Using r2SCAN in VASP, we look for the biaxial strain in the (001) plane at which Mg2Zn3O5 (Cm) has an in-plane stress of 1.62 GPa, give or take 0.40 GPa. The workflow supports runs at -2.4, -1.2, +1.2 and +2.4 % and at no other settings.

We start at -1.2 %, which gives -1.76 GPa. So far the result is too low. We know that more stretching needs more tensile stress, and that points the search toward +1.2 %. The run with +1.2 % gave 1.75 GPa. That is within the tolerance, so the search stops here. Between the runs, an interpolation puts exactly 1.62 GPa at roughly +1.11 %.